## A search among films with (10-11) faces for a prescribed ionisation energy

The question addressed here is which of 14 films with (10-11) faces has an ionisation energy of 4.30 eV, within 0.10 eV. The ionisation energy is calculated with PBE in VASP, one candidate at a time. The band gap of each candidate is known from earlier calculations and is listed below.

```
candidate,crystal structure,film,band gap (eV)
MgAl2C2(10-11),P-3m1,10.5 Å,1.58
Ge(10-11),P6_3/mmc,"17.1 Å, H-capped",0.32
Al2O3(10-11),R-3c,6.0 Å,4.83
Li6TeO6(10-11),R-3,15.0 Å,2.71
Ca2Zn3SnSb4(10-11),–,"14 Å, Sn at the surface",0.36
CaZn2As2(10-11),P-3m1,12.9 Å,0.75
Al2S3(10-11),R-3c,5.0 Å,1.97
BaAg2S2(10-11),P-3m1,13.5 Å,0.92
BaCd2P2(10-11),P-3m1,10.3 Å,0.98
Si(10-11),R-3,"10.5 Å, H-capped",0.48
Rb2O(10-11),R-3m,10.9 Å,0.31
Ga2O3(10-11),R-3c,8.4 Å,1.77
Ca2Zn3CdSb4(10-11),–,"14 Å, Cd at the surface",0.38
In2S3(10-11),R-3c,5.5 Å,1.39
```

In earlier results for films with (10-11) faces, the band gap and the ionisation energy mostly rise together: a larger band gap goes with a higher ionisation energy. This is used to select candidates.

The search begins with In2S3(10-11), which gives 6.10 eV. The result lies above the target. Moving to a smaller band gap, the next candidate is Rb2O(10-11), at 0.31 eV, and it gives 1.77 eV. A straight line through the last two results puts the target at a band gap of about 0.94 eV. Of the remaining candidates, BaAg2S2(10-11) comes nearest (0.92 eV), and it gives 4.79 eV. A straight line through the last two results puts the target at a band gap of about 0.82 eV. CaZn2As2(10-11) comes nearest among those left, at 0.75 eV. It gives 4.62 eV. This is too high, so a crystal with a smaller band gap is taken next: Si(10-11), whose band gap is 0.48 eV. It gives 4.39 eV. This identifies the crystal sought, after five runs.